# Tuning HgF2 (fluorite) to a wanted volume per atom by varying the biaxial strain in the plane normal to [001]

To find the biaxial strain in the plane normal to [001] that brings the volume per atom of HgF2 (fluorite) to 14.45 Å³ (within 0.03 Å³), I ran a series of PBEsol calculations with the unnamed plane-wave code. You can't pick an arbitrary value here. Runs are possible only at -1.5, 0, +0.5 and +2 %.

A first calculation at 0 % comes out at 14.16 Å³.

At this point the result is too low. The physics helps here: stretching a crystal usually gives it more volume. So +2 % is the sensible next step, and it returns 14.46 Å³. That is within the tolerance, so the search stops here.